# The biaxial strain in the (100) plane at which CrFeNiPt (Pmm2) reaches a target density

Using r2SCAN in VASP, we determine the biaxial strain in the (100) plane at which CrFeNiPt (Pmm2) attains a density of 11.79 g/cm³, to within 0.02 g/cm³. We compute this quantity only at -0.75, 0, +0.75 and +1.5 %.

The search begins at 0 %, which yields 11.66 g/cm³. With the current value too low, we turn to −0.75 %, because stretching a crystal usually lowers its density. This run yields 11.78 g/cm³. This result lies within the tolerance, and the search ends.